In this example we search 11 films with (0001) faces for one with a work function of 4.163 eV, within 0.050 eV. Each candidate's work function is calculated in turn with r2SCAN in the unnamed plane-wave code. The table below lists the mean nearest-neighbour distance of each candidate, taken from earlier calculations.

\begin{tabular}{lrrr}
\hline
candidate & crystal structure & film & mean nearest-neighbour distance (Å) \\
\hline
WSiGe(0001) & P3\_212 & 6.7 Å & 2.52 \\
Ti4Al3(0001) & P6\_3/m & 11.2 Å & 2.73 \\
Co(0001) & hcp & 10.1 Å & 2.42 \\
MgCuO3(0001) & R-3 & 13.7 Å & 1.91 \\
Ni3S2(0001) & R32 & 7.1 Å & 2.20 \\
Al4CoIr2(0001) & R-3m & 13.3 Å & 2.48 \\
InMo3Te3(0001) & P6\_3/m & 11.5 Å & 2.79 \\
Pt2Si3(0001) & P6\_3/mmc & 12.1 Å & 2.43 \\
Te(0001) & P3\_221 & 9.9 Å & 2.77 \\
Hf5Sn6Sb4(0001) & – & 13 Å, Sb at the surface & 2.95 \\
Ti3Ga(0001) & P6\_3/mmc & 11.5 Å & 2.78 \\
\hline
\end{tabular}

For films with (0001) faces, earlier results suggest that the work function is mostly smaller where the mean nearest-neighbour distance is larger. This is our guide in choosing the next candidate. The first candidate is Pt2Si3(0001). Its work function comes out as 4.329 eV. Too high. Following the rule of thumb, we move to a larger mean nearest-neighbour distance and try Al4CoIr2(0001) (2.48 Å), which gives 4.513 eV. Against the rule of thumb, Al4CoIr2(0001) takes us further from the target. This shows that mean nearest-neighbour distance is not the only thing that matters, but we continue. We are above the target, so we go to WSiGe(0001), whose mean nearest-neighbour distance is larger at 2.52 Å. This gives 4.362 eV. The result is above the target, so the next candidate should have a larger mean nearest-neighbour distance. We choose Te(0001), with 2.77 Å, and get 4.730 eV. This time the rule of thumb fails: Te(0001) is further from the target than before. So mean nearest-neighbour distance is not all that counts, and we keep going. Since the value is too high, we look for a larger mean nearest-neighbour distance. Hf5Sn6Sb4(0001) has 2.95 Å, and its result is 4.183 eV. That is close enough to the target of 4.163 eV, so the search ends with this crystal.